The aim of this numerical experiment is to find the biaxial strain in the (0001) plane at which the volume per atom of CdPb3Se3S (R3m) reaches 25.6 Å³, within 0.1 Å³, using PBEsol calculations in VASP. Only the settings -2, -1, 0, +1 and +2 % are admissible in the runs, which means that the search proceeds over these values alone.

The search opens with a run at 0 %, which gives 26.1 Å³. As the current result is too high and stretching a crystal usually gives it more volume, the search continues on the side this indicates, with -1 %. That run gives 25.9 Å³. Drawing a straight line through the two most recent results, we estimate that the target is reached near -2.5 %. We therefore run at -2 %, the closest available setting, and obtain 25.6 Å³. With this value inside the tolerance, the search is complete after three runs.